# Matching a target ionisation energy within films that contain oxygen

I look for an ionisation energy of 3.116 eV, within 0.200 eV, among 13 films that contain oxygen. Each candidate is calculated separately with r2SCAN in VASP 6.6.1.

Known band gaps of the candidates, from earlier calculations:

| candidate | crystal structure | film | band gap (eV) |
|---|---|---|---|
| Na2TeO3(100) | Pma2 | 10.6 Å | 3.065 |
| Ca4P2O(100) | I4/mmm | 9.0 Å | 1.141 |
| NbSi2BiO8(100) | I-4m2 | 6.8 Å | 2.513 |
| LaCuO2(11-20) | R-3m | 5.8 Å | 1.960 |
| V2CdO6(010) | C2/m | 7.2 Å | 3.111 |
| NaSbO2(001) | C2/c | 8.7 Å | 2.210 |
| CaZnO2(11-20) | R-3m | 8.0 Å | 1.815 |
| MgSb2O6(100) | P4_2/mnm | 9.4 Å | 2.297 |
| TiSiO4(100) | C2/m | 13.3 Å | 1.808 |
| BiVO4(001) | I4_1/a | 11.6 Å | 2.468 |
| BiPO4(001) | Cmcm | 10.8 Å | 4.393 |
| Ba2MgSO6(110) | Fm-3m | 11.0 Å | 1.745 |
| LaCuSeO(100) | P4/nmm | 6.0 Å | 1.196 |

For films that contain oxygen, I know from earlier results that the ionisation energy is mostly higher when the band gap is larger. I pick candidates accordingly.

Starting with BiVO4(001): 7.507 eV.

That is above the target. Next is Ca4P2O(100), with a smaller band gap of 1.141 eV. Result: 3.022 eV.

That is the crystal sought. I needed two runs to find it.